We want to find the share of Ir replaced by Cu at which Ir (fcc) has a mean nearest-neighbour distance of 2.5432 Å, give or take 0.0090 Å. To do so, we run calculations with r2SCAN in GPAW. It helps to keep in mind that the calculations cover just 0, 25, 50, 75 and 100 %, and nothing beyond these settings.

The first run, at 25 %, gives 2.6907 Å. That is too high, and a single run does not show which way to move, so a second run is made at 50 %. It gives 2.6430 Å. The last step went the right way but not far enough, so the next run is at 75 %, further on. It gives 2.5945 Å. The result has moved toward the target but has not reached it, so we continue to 100 % and get 2.5395 Å. This is close enough to the target of 2.5432 Å, so the search stops after four runs. If we interpolate between the runs, the setting for exactly 2.5432 Å comes out at about 98.3 %.